The question is which of 12 sheets that contain titanium has a work function of 5.60 eV, within 0.03 eV. I answer it by calculating the candidates one after another with rev-vdW-DF2 in VASP 6.6.1.

Earlier calculations already provide the mean nearest-neighbour distance of each candidate. I list these values here.

```
candidate          form  mean nearest-neighbour distance (Å)
TiFeCl6    single layer                                2.374
HfTiSe2S2      2 layers                                2.499
TiSeS      single layer                                2.459
TiMoTe4    single layer                                2.746
TiCrS4         2 layers                                2.355
TiSn2Se6   single layer                                2.641
Ti2PTe2    single layer                                2.595
TiSe2          3 layers                                2.554
TiPbTe3    single layer                                2.877
TiClO      single layer                                2.128
TiS2           3 layers                                2.420
Zr2TiWSe8  single layer                                2.592
```

To choose the next candidate, I relied on earlier results for sheets that contain titanium: in these, a larger mean nearest-neighbour distance mostly comes with a smaller work function.

The first candidate is Ti2PTe2, with a work function of 5.13 eV.

Since the result is too low, I moved to TiCrS4, whose mean nearest-neighbour distance is smaller at 2.355 Å. The result is 6.15 eV.

Drawing a straight line through the two latest results suggests a mean nearest-neighbour distance of roughly 2.484 Å. The closest remaining crystal is HfTiSe2S2, at 2.499 Å, which yields 5.67 eV.

From a linear estimate over the last two runs, the mean nearest-neighbour distance should be about 2.520 Å. The closest remaining candidate is TiSe2 at 2.554 Å, which gives 5.59 eV.

This is the crystal I was looking for, so the search ends after four runs.